Among 9 crystals that contain iodine, a crystal with a degree of spin polarisation near the Fermi level of 81.24 %, within 2.00 %, is sought. Calculations with PBE+D3(BJ) in VASP are carried out for one candidate after another. The volume per atom of each candidate, known from earlier calculations, is listed in the following table.

| candidate | volume per atom (Å³) |
|---|---|
| VSbAs2I2 (P-6m2) | 26.8 |
| ScVAs3I3 (Pm) | 27.7 |
| VSbI4Cl4 (Pmmm) | 30.2 |
| ScVAs2I2 (Cm) | 27.3 |
| MgCuPI (R3m) | 22.0 |
| VGaAs2I2 (Cm) | 25.6 |
| VAlAs2I2 (Cm) | 26.0 |
| TiVI6 (P-31m) | 34.0 |
| Ce2TeI2 (R-3m) | 35.6 |

A trend known from earlier results for crystals that contain iodine was used: a larger volume per atom mostly goes with a higher degree of spin polarisation near the Fermi level.

1. First, VAlAs2I2 is calculated, giving a degree of spin polarisation near the Fermi level of 18.92 %.
2. A crystal with a larger volume per atom is required, as the last value is too low. Ce2TeI2, whose volume per atom is 35.6 Å³, yields 81.47 %.

The target of 81.24 % is matched within the tolerance by this crystal, and the search was closed after two runs.